We seek the biaxial strain in the (0001) plane at which Ti6VC2N5 (R3m) attains a density of 5.44 g/cm³ to within 0.01 g/cm³, determining it through PBEsol calculations in VASP. Because runs can be performed only at 0, +0.5, +1 and +1.5 %, the discussion that follows is confined to these settings.

The first run, at 0 %, gives 5.48 g/cm³. The result so far was too high, and since stretching a crystal usually lowers its density, the next run used +0.5 %, which gave 5.45 g/cm³. This lies within the tolerance, and the search ended there.